## Setting the transverse strain of NaNO2 (Imm2): a search over strain along [001] under uniaxial stress

Calculations with MACE-MPA-0+D3(BJ) in MACE determine the strain along [001] under uniaxial stress at which NaNO2 (Imm2) has a transverse strain of -0.24 %, to within 0.03 %. The available settings are limited to -1.6, -0.8, +0.8 and +1.6 %.

The search begins at -0.8 %, with a result of 0.13 %.

Current result: too high. Because a crystal that is stretched in one direction usually shrinks across it, the search moves to +1.6 %. Result: -0.23 %. This meets the target of -0.24 % within tolerance, so no further runs are needed.